Selecting from crystals that contain sodium by band gap

Among 15 crystals that contain sodium, the search is for one with a band gap of 2.91 eV within 0.10 eV, using AM05 calculations in Quantum ESPRESSO, one candidate at a time. Before these calculations, all structures were relaxed with PBEsol. The following table gives the mean atomic mass of each candidate, which is already known.

```
candidate           mean atomic mass (u)
Na2TaNbO6 (R3)                     41.58
NaYSe2 (R-3m)                      67.46
NaNbO2 (P6_3/mmc)                  36.97
NaLi5As2 (P3m1)                    25.94
KNaNb2O6 (Pmm2)                    34.39
NaLi5P2 (P3m1)                     14.95
Na2CuBr3 (P-3m1)                   58.21
NaAl2AgSe4 (I-4)                   62.59
NaBH4 (Cmcm)                        6.31
NaInSe2 (R-3m)                     73.94
NaLiN2O6 (R-3)                     15.39
NaLaMoO5 (P4/nmm)                  42.23
NaAsTeSe (P3m1)                    76.12
NaNO3 (R-3c)                       17.00
NaNbSe2 (P6_3/mmc)                 68.46
```

Guiding the choice is a trend seen in earlier results for crystals that contain sodium, where a higher mean atomic mass mostly goes with a smaller band gap.

The first candidate is NaBH4, with a band gap of 6.48 eV.

Since the result is above the target, the next candidate has a higher mean atomic mass. The choice is NaAl2AgSe4 (62.59 u), which gives 1.68 eV.

Linear estimation from the last two results suggests a mean atomic mass of about 48.17 u. With 42.23 u, NaLaMoO5 is the nearest candidate left. It yields 2.97 eV.

After three runs, NaLaMoO5 reaches 2.97 eV and so meets the target of 2.91 eV.